The question addressed is at which pressure the volume per atom of Na3PS4 (P-42_1c) comes to 17.184 Å³, within 0.100 Å³. It is answered with LDA calculations in VASP. No settings other than 0, 1.5, 3 and 6 GPa can be used for runs.

The first run, at 0 GPa, gives 19.673 Å³. The value obtained so far is too high. Since pressure lowers the volume per atom, 3 GPa was run next, and 18.162 Å³ was obtained.

A linear estimate from the last two runs places the target at about 4.9 GPa. The run is made at 6 GPa, the nearest available setting, and gives 17.134 Å³. This meets the target: at 6 GPa, a value of 17.134 Å³ is obtained.